For KLaPdO3 (C2/m), we seek the biaxial strain in the (010) plane that yields a volume per atom of 16.34 Å³ to within 0.04 Å³, by means of PBE calculations in VASP 6.6.1. The search is restricted to the discrete settings -1.6, -0.8, 0, +0.8 and +1.6 %.

The first calculation, at 0 %, gives 16.56 Å³. The result to date is too high. It is established that stretching a crystal usually gives it more volume, so the search continues with -1.6 %, for which a value of 16.14 Å³ is obtained.

From a linear estimate through the last two points, the target should lie at roughly -0.84 %. At -0.8 %, the closest available setting, we obtain 16.34 Å³. The result agrees with 16.34 Å³ to within the tolerance, so the search ends here, after three runs in total.